This entry seeks the pressure at which K4NaCl5 (I4/m) has a mean nearest-neighbour distance of 2.778 Å. A deviation of 0.010 Å is accepted. The runs use PBE in Quantum ESPRESSO. The permitted settings are 0, 2, 4 and 8 GPa. Runs at other settings are not possible.

Starting at 4 GPa gives a value of 2.861 Å. The value so far is too high. It is known that pressure usually brings the atoms closer together. The next setting is chosen on the side this points to. That setting is 8 GPa. It gives 2.772 Å. The result matches the target of 2.778 Å within the tolerance. The search stops after two runs. Interpolation between the runs puts exactly 2.778 Å at about 7.73 GPa.